### Work function as the selection criterion among films with (100) faces

The aim was to find which of 16 films with (100) faces had a work function of 4.423 eV, within 0.060 eV. The work function was calculated for one candidate at a time with PBEsol in VASP. Earlier calculations had already given the mean nearest-neighbour distance for every candidate. These values are shown in the table.

| candidate | crystal structure | film | mean nearest-neighbour distance (Å) |
|---|---|---|---|
| MgPb(100) | C2/m | 21.9 Å | 3.140 |
| LiLaBi2(100) | P4/nmm | 9.1 Å | 2.925 |
| Fe3Ni2(100) | C2/m | 11.3 Å | 2.359 |
| LaAl3Cu(100) | I4mm | 8.5 Å | 2.598 |
| LaSn2(100) | Cmmm | 6.8 Å | 3.213 |
| AgIrGe2(100) | Pmn2_1 | 7.4 Å | 2.455 |
| WO2(100) | rutile | 9.9 Å | 1.937 |
| CrMoP4(100) | – | 7 Å, Mo at the surface | 2.342 |
| Fe2Ni3(100) | C2/m | 7.2 Å | 2.395 |
| Au3Bi(100) | Pmmn | 6.8 Å | 2.790 |
| Fe2As(100) | P4/nmm | 3.6 Å | 2.358 |
| Al3Cu4(100) | C2/m | 4.2 Å | 2.453 |
| LaNi2Ge2(100) | I4/mmm | 4.2 Å | 2.405 |
| BaLiGaP2(100) | I-4m2 | 6.0 Å | 2.535 |
| CoNi6(100) | C2/m | 14.9 Å | 2.412 |
| NaNiO2(100) | C2/m | 10.0 Å | 1.970 |

Earlier data on films with (100) faces linked a larger mean nearest-neighbour distance with a smaller work function in most cases. This relation, limited to films with (100) faces, directed the search.

First, LaNi2Ge2(100) was calculated. Its work function came out as 3.970 eV.

Too low. A smaller mean nearest-neighbour distance was sought, and NaNiO2(100), at 1.970 Å, gave 5.178 eV.

Linear estimate of the mean nearest-neighbour distance at the target: about 2.242 Å. Nearest remaining candidate: CrMoP4(100) (2.342 Å). Result: 4.553 eV.

Since the value exceeded the target, Fe3Ni2(100) was chosen for its larger mean nearest-neighbour distance of 2.359 Å. Its result was 4.782 eV.

Against expectation, Fe3Ni2(100) moved the result away from the target, showing that the mean nearest-neighbour distance did not account for everything. The search continued. Since the value exceeded the target, Fe2Ni3(100) was chosen for its larger mean nearest-neighbour distance of 2.395 Å. Its result was 4.402 eV.

The match was found here, after five runs.